Calculations with MACE-MPA-0 in MACE are used to find the pressure at which the volume per atom of W3Mo5N8 (P-6m2) equals 9.53 Å³ to within 0.02 Å³. Only 0, 5, 10 and 20 GPa are available as settings for the runs.

At 0 GPa, the first calculation yields 9.92 Å³.

The result so far is too high, and pressure lowers the volume per atom. On that basis the search continues with 10 GPa, which returns 9.72 Å³.

A straight line through the last two runs reaches the target at about 19.5 GPa. The nearest available setting, 20 GPa, gives 9.54 Å³.

This is within tolerance of the target, and the search ends.